Our aim is to find the biaxial strain in the (100) plane at which Cd8Te6SeS (Pmm2) has a density of 5.751 g/cm³, within 0.007 g/cm³. To this end we carry out a series of Stillinger-Weber calculations in LAMMPS. In answering this, we are restricted to the settings at which a run can be made, namely -1, -0.5, 0, +0.5 and +1 %.

The first run, at 0 %, gives 5.782 g/cm³.

To correct a value that is too high, we use the fact that stretching a crystal usually lowers its density. It points to +0.5 % as the next setting, for which we find 5.746 g/cm³. That falls within the tolerance, so no further runs are needed, and the search is complete after two runs.